Among 11 sheets that contain sulfur, the goal is a net spin moment per atom of 0.23 μB, within 0.04 μB. Candidates are calculated individually with PBEsol using CP2K.

Earlier calculations give the mean nearest-neighbour distance for every candidate, listed below.

| candidate | mean nearest-neighbour distance (Å) |
|---|---|
| VPtSn2S8 | 2.395 |
| MnPSeS2 | 2.183 |
| V3SnS8 | 2.388 |
| V2SeS3 | 2.361 |
| Mn2P2Se5S | 2.259 |
| Mn2AsPS6 | 2.192 |
| VSeS | 2.384 |
| ReSeS | 2.436 |
| MnPS3 | 2.149 |
| MnAsS3 | 2.328 |
| V3Se4S2 | 2.389 |

In sheets that contain sulfur, the mean nearest-neighbour distance and net spin moment per atom have tended to move in opposite directions in earlier results: a larger mean nearest-neighbour distance mostly means a smaller net spin moment per atom. That guides the search.

For the first calculation I took VSeS. The result is 0.29 μB.

The value is above the target. A crystal with a larger mean nearest-neighbour distance is needed, so I took VPtSn2S8 (mean nearest-neighbour distance of 2.395 Å), and it gives 0.08 μB.

Since the result is too low, I moved to a crystal with a smaller mean nearest-neighbour distance, namely V3SnS8 (2.388 Å), which gives 0.24 μB.

With this result the crystal counts as a match for 0.23 μB, and no further candidates need to be checked.